The aim was to find the biaxial strain in the (001) plane for which ZnHgI4 (P-4m2) has a maximum zone-centre phonon frequency without LO shift of 162.94 cm⁻¹, to a tolerance of 0.90 cm⁻¹. Calculations were carried out with PBE+D3(BJ) in CP2K 2026.2. Runs are available at -2.4, -1.2, 0, +1.2 and +2.4 % and at no other settings.

The first run was performed at 0 % and gave 154.74 cm⁻¹. The value is too low, and one point alone does not indicate the direction of the trend. A second run at -1.2 % gave 160.06 cm⁻¹. A linear estimate based on the last two runs places the target near -1.8 %. We therefore calculated at -2.4 %, the closest available setting, and obtained 162.34 cm⁻¹. With this value inside the tolerance, the search was concluded.